For Ti3WSi4 (Pm), the pressure is varied until the lattice parameter a lies within 0.0030 Å of 4.9396 Å. The lattice parameter a at each setting is calculated with PBE in VASP 6.6.1. Runs are available only at 0, 2.5, 5 and 7.5 GPa.

At 0 GPa, the starting point, the result is 4.9610 Å. The last result is too high. Given that pressure usually shortens the lattice parameters, the search continues with 2.5 GPa. The result there is 4.9408 Å. The search is complete after two runs, since this value is within the tolerance.